Calculations with r2SCAN in the unnamed code, done one candidate at a time, are used to find which of 8 crystals of space group I4mm that contain nickel has a density of states near the Fermi level of 0.766 states/eV per atom within 0.010 states/eV per atom. Structural relaxation preceded these calculations and was done with PBE. For every candidate the mean atomic mass is already available:

| candidate | mean atomic mass (u) |
|---|---|
| Co3Ni2Pd2 | 72.43 |
| Mn2Co3Ni2 | 57.72 |
| Co3Ni2Cu2 | 60.18 |
| Ni3IrSi2Ge2 | 71.22 |
| Fe2Co3Ni2 | 57.98 |
| FeCoNi | 57.82 |
| Co3Ni2W2 | 94.55 |
| MnFeNi | 56.49 |

The choice is guided by earlier results for crystals of space group I4mm that contain nickel: those with a higher mean atomic mass mostly have a higher density of states near the Fermi level.

1. A first calculation, for Fe2Co3Ni2, yields 0.786 states/eV per atom.
2. Since the result exceeds the target, MnFeNi follows, its mean atomic mass being lower at 56.49 u. The result is 0.556 states/eV per atom.
3. The value is below the target. A candidate with a higher mean atomic mass, FeCoNi at 57.82 u, gives 0.766 states/eV per atom.

The search ends here, since this crystal meets the target of 0.766 states/eV per atom.